Target: a transverse speed of sound of 2.3 km/s, within 0.1 km/s, among 8 crystals of space group R3 that contain oxygen. Calculations are SevenNet-l3i5 in SevenNet 0.13.0, one candidate per run.

I collected the volume per atom of the candidates from earlier calculations:

| candidate | volume per atom (Å³) |
|---|---|
| ScGaIn2O6 | 12.11 |
| PbSb2O6 | 15.24 |
| LuScAlBiO6 | 12.39 |
| GeSb2O6 | 13.90 |
| YAlIn2O6 | 12.20 |
| LuAlIn2O6 | 12.02 |
| SnSb2O6 | 15.63 |
| ScTiGa2O6 | 10.77 |

Among crystals of space group R3 that contain oxygen, a larger volume per atom has mostly gone with a lower transverse speed of sound in earlier results, so I let that guide the choice.

Candidate 1 is LuScAlBiO6. Result: 3.0 km/s. That is too high, so next is a crystal with a larger volume per atom: GeSb2O6, at 13.90 Å³. It gives 2.3 km/s. Good enough: this crystal meets the target, and it took two runs.